**Mean nearest-neighbour distance of Ga4BiAs3 (Pmm2) tuned by biaxial strain in the (001) plane**

Calculations with r2SCAN in VASP were used to find the biaxial strain in the (001) plane that brought the mean nearest-neighbour distance of Ga4BiAs3 (Pmm2) to 2.492 Å, within 0.001 Å. Only the settings -1.5, -0.75, 0, +0.75 and +1.5 % were available for runs.

Run 1 was made at +0.75 % and gave 2.500 Å. So far the result was too high. It is known that stretching a crystal usually moves its atoms apart. On that basis 0 % was chosen next. It gave 2.493 Å. That met the target within the tolerance. The search was closed after two runs.